## A crystal with the wanted formation energy among crystals that contain aluminium

Among 11 crystals that contain aluminium, I looked for one with a formation energy of -0.1686 eV/atom, within 0.0100 eV/atom, calculating one at a time with optB88-vdW in CP2K 2026.2. I have listed the volume per atom for every candidate below, as known from earlier calculations.

```
candidate,structure,volume per atom (Å³)
TiNbAl6,C2/m,16.067
AlGaBi2,I-42d,33.694
Al3Ga2InSb6,P3m1,31.401
NbAlRu2,Heusler,14.933
AlGa4Sb3As2,Imm2,27.792
AlBAsN,Cm,14.076
Al2SbAs,R3m,26.831
AlGaInSb3,P3m1,32.613
TiAl3,I4/mmm,15.809
TiAlRuW,F-43m,14.957
AlGaIn2Sb4,Pm,33.508
```

Earlier results for crystals that contain aluminium show that those with a larger volume per atom mostly have a higher formation energy as well, so I used that to guide the choice. I started with AlGaBi2, which gave -0.0155 eV/atom. That is too high, so the next candidate needed a smaller volume per atom: Al2SbAs, with 26.831 Å³. It gave -0.4216 eV/atom. A linear estimate from the last two results gives a volume per atom of about 31.107 Å³. The nearest candidate still left was Al3Ga2InSb6 (31.401 Å³), which gave -0.1934 eV/atom. The last two results, joined by a straight line, point to a volume per atom of about 31.898 Å³. Among those left, AlGaInSb3 is closest with 32.613 Å³. Its result was -0.1727 eV/atom. Since this is within the tolerance, this crystal is the answer, found after four runs.